## Screening bismuth-doped crystals for a target substitution energy

Among 12 bismuth-doped crystals, a crystal with a substitution energy of 2.279 eV, within 0.300 eV, is sought. The candidates are calculated individually with r2SCAN in the unnamed code.

Previous calculations give the following changes in volume per atom for the candidates.

```
candidate    crystal structure                      defect  change in volume (%)
MgSe                  wurtzite  Bi-doped, cell of 48 atoms                   1.9
MoN                    WC type  Bi-doped, cell of 36 atoms                   3.9
MgCd2Hg2Te5              I-4m2  Bi-doped, cell of 30 atoms                   0.5
Ti5Sn3                P6_3/mcm  Bi-doped, cell of 32 atoms                   0.6
TiMo3N4                  P-6m2  Bi-doped, cell of 32 atoms                   4.0
Ga4GeSb2Se               I-42m  Bi-doped, cell of 40 atoms                   0.5
CdSiP2                   I-42d  Bi-doped, cell of 40 atoms                   1.3
HfTi3O8                     Cm  Bi-doped, cell of 36 atoms                   3.9
Al2CuAgTe4                 I-4  Bi-doped, cell of 32 atoms                   0.5
AgCSN                     Pnnm  Bi-doped, cell of 32 atoms                   3.4
TaNO                      C2/m  Bi-doped, cell of 48 atoms                   1.3
ZrCo2Si2                I4/mmm  Bi-doped, cell of 25 atoms                   2.6
```

For bismuth-doped crystals, previous results indicate that the substitution energy is mostly higher where the change in volume per atom is larger. The choice of candidates is guided accordingly. Calculation begins with Bi-doped TiMo3N4, which gives 5.874 eV. Since the value exceeds the target, the next candidate has a smaller change in volume per atom. This is Bi-doped MgSe (1.9 %), which yields 3.981 eV. The value lies above the target. Moving to a smaller change in volume per atom, the next choice is Bi-doped Ti5Sn3 (change in volume per atom: 0.6 %), with the result 0.607 eV. The value lies below the target. Moving to a larger change in volume per atom, the next choice is Bi-doped CdSiP2 (change in volume per atom: 1.3 %), with the result 2.545 eV. This is the crystal that was sought, and the search ends here.